We looked for a crystal with a maximum zone-centre phonon frequency without LO shift of 316 cm⁻¹, give or take 20 cm⁻¹, among 13 crystals that contain bromine. Candidates were calculated one by one with SevenNet-l3i5 in SevenNet. From earlier calculations, the candidates have the following values of volume per atom:

| candidate | volume per atom (Å³) |
|---|---|
| Cs2HgPBr6 (P4/mmm) | 34.5 |
| Ti2PBr (P-6m2) | 16.6 |
| Cs2AgPBr6 (P4/mmm) | 33.1 |
| Cs4NbGaBr12 (R-3m) | 40.1 |
| Li2BrCl (P3m1) | 23.5 |
| Cs2HfI3Br3 (R3m) | 43.8 |
| La3Se4Br (C2/m) | 32.5 |
| Na6BrCl5 (Cmmm) | 23.8 |
| Mg4AsBr5 (P-62m) | 29.6 |
| Fe2AsBr (P-6m2) | 16.6 |
| Cs4NbAlBr12 (R-3m) | 40.2 |
| Y2Br3N (Ibam) | 25.0 |
| K2OsBrF5 (I4mm) | 20.4 |

For crystals that contain bromine, earlier results point to a rule: a larger volume per atom usually means a lower maximum zone-centre phonon frequency without LO shift. That guides the choice of candidates.

The first candidate is K2OsBrF5, with a maximum zone-centre phonon frequency without LO shift of 580 cm⁻¹. The result is above the target, so the next candidate should have a larger volume per atom. Cs2HgPBr6, with 34.5 Å³, comes out at 216 cm⁻¹. From the last two results, a straight line suggests a volume per atom of roughly 30.6 Å³. We try Mg4AsBr5 (29.6 Å³), the nearest remaining, and get 302 cm⁻¹. That fits, so the search stops with this crystal.